## Selecting from crystals that contain magnesium a crystal with a required bulk modulus

The target is a bulk modulus of 97.58 GPa, within 4.00 GPa, among 11 crystals that contain magnesium. Calculations with MACE-MPA-0 in MACE 0.3.16 were done for one candidate at a time. The table below lists the mean nearest-neighbour distance of each candidate, taken from earlier calculations.

| candidate | structure | mean nearest-neighbour distance (Å) |
|---|---|---|
| Mg3FeS8 | R-3 | 2.25 |
| Mg2ZnCd2O5 | Cm | 2.04 |
| Mg3Hf4SnO12 | Im-3 | 2.11 |
| MgZn2CdSe4 | Cm | 2.53 |
| Mg4ZnSe5 | C2/m | 2.72 |
| MgFeTe2 | P-4m2 | 2.69 |
| MgZnSn2Sb4 | I-4 | 2.74 |
| Na4MgAu | I422 | 3.10 |
| MgZnCdTeSe2 | Cmc2_1 | 2.60 |
| Mg2SiSnO6 | Cc | 1.84 |
| LaMg2SbO6 | R-3 | 2.07 |

For crystals that contain magnesium, earlier results suggest that a larger mean nearest-neighbour distance usually goes with a lower bulk modulus. This trend helped to decide which candidate to try next.

I began with MgFeTe2, which gives 41.64 GPa. The value is below the target, so the next candidate has a smaller mean nearest-neighbour distance. This is Mg3FeS8 (2.25 Å), which gives 69.52 GPa. Since the result is too low, I moved to Mg2ZnCd2O5, whose mean nearest-neighbour distance is smaller at 2.04 Å, and this gives 99.59 GPa. Since this is within the tolerance, the search ended here with the crystal that was being looked for, having needed three runs.